### Density of states near the Fermi level across crystals that contain lanthanum: finding a suitable candidate

The task is to find which of 11 crystals that contain lanthanum has a density of states near the Fermi level of 0.804 states/eV per atom, within 0.020 states/eV per atom. The density of states near the Fermi level is computed with LDA in Quantum ESPRESSO 7.5, one candidate at a time. Keep in mind that the geometries come from an earlier relaxation with PBE.

The candidates and their known mean atomic mass are listed below.

```
candidate         structure  mean atomic mass (u)
LaAl2Ge2              P-3m1                    68
LaCuAg                P-6m2                   103
LaC2                 I4/mmm                    54
LaAgAu                P-6m2                   148
LaTiO3     cubic perovskite                    47
LaZnAg                P-6m2                   104
LaRu2P2              I4/mmm                    81
LaFeO3     cubic perovskite                    49
LaZnSbS              P4/nmm                    90
LaNiAg                P-6m2                   102
LaMnO3     cubic perovskite                    48
```

Among crystals that contain lanthanum, a higher mean atomic mass has mostly gone with a higher density of states near the Fermi level in earlier results, and this guides which candidate to try next. The calculation for LaNiAg, our first candidate, returns 0.694 states/eV per atom. To bring the value up toward the target, we try a higher mean atomic mass. LaZnAg, at 104 u, gives 0.756 states/eV per atom. Since the value is too low, the next choice is LaAgAu, whose mean atomic mass of 148 u is higher. It yields 0.802 states/eV per atom. That meets the requirement, and this crystal is the one the search was after. The search took three runs.